Calculations with PET-OMAD-S in UPET were used to find the share of Al replaced by In at which AlSb (zinc blende) has a Debye temperature of 252 K, within 4 K. No runs can be made at settings other than 0, 25, 50, 75 and 100 %.

A value of 208 K was obtained from the first run, at 75 %. Too low a value was obtained, and one run does not show which way to go. A second run at 25 % gave 253 K. With this result the target of 252 K is reached within the tolerance, and the search was ended after two runs.